Among 9 crystals of space group P3m1, a crystal with a band gap of 0.47 eV within 0.04 eV is sought. The candidates are calculated one after another with LDA in SIESTA 5.4.2. The geometries used here had been obtained beforehand by relaxation with PBEsol.

Known values of the mean atomic mass for the candidates are collected in the following table.

| candidate | mean atomic mass (u) |
|---|---|
| MgZn2CdO4 | 41 |
| Zn6TeSe4S | 72 |
| NbWCN | 76 |
| AlGaInP3 | 51 |
| InAlN2 | 42 |
| Ga2InP3 | 58 |
| Co3Pt4Sn4 | 130 |
| AlGaInAs3 | 73 |
| AlGaInSb3 | 96 |

In earlier results for crystals of space group P3m1, crystals with a higher mean atomic mass were mostly found to have a smaller band gap, and this was taken into account in choosing the next candidate.

Calculation of InAlN2 as the first candidate yields 1.09 eV. To lower the result, a crystal with a higher mean atomic mass is selected: NbWCN (76 u). Its calculation yields 0.00 eV. A straight line through the last two results places the target at a mean atomic mass of about 61 u. Of the remaining candidates, Ga2InP3 comes nearest (58 u) and gives 0.88 eV. A linear estimate from the two most recent results suggests a mean atomic mass of roughly 66 u. The closest candidate left is Zn6TeSe4S, at 72 u, which yields 0.45 eV. This crystal meets the target within the tolerance and is thus the one being looked for.